We look for the biaxial strain in the (001) plane that brings the volume per atom of YAgTeS (Pmm2) to 26.365 Å³, with a tolerance of 0.050 Å³. Each run uses r2SCAN in GPAW 26.7.0. You can run the calculation only at -2, -1, 0, +1 and +2 %.

At 0 %, the first calculation yields 25.813 Å³. The current value is too low. From physics we know that stretching a crystal usually gives it more volume, so +1 % is the sensible next choice. It yields 26.080 Å³. A straight line through the two latest points meets the target at roughly +2.1 %. At +2 %, the nearest setting, the result is 26.358 Å³. This lies within the tolerance, so the search stops.